Using VASP with PBEsol, we vary the share of Si replaced by As for Si3Pb (R3m) until its distance to the site's neighbours comes to 2.52 Å, within 0.01 Å. Runs are possible only at 0, 4.76, 8.33 and 16.67 %, so the answer is limited to these settings.

A first run at 16.67 % yields 2.65 Å.

Run one was made at the edge of the available settings. Its value was too high, which leaves settings on one side only. Setting 8.33 % comes next and gives 2.63 Å.

Right direction, not far enough: we move on to 4.76 % and obtain 2.61 Å.

Since the last step fell short, we go on to 0 %, which returns 2.52 Å.

That meets the target of 2.52 Å within the tolerance. The search ends after four runs.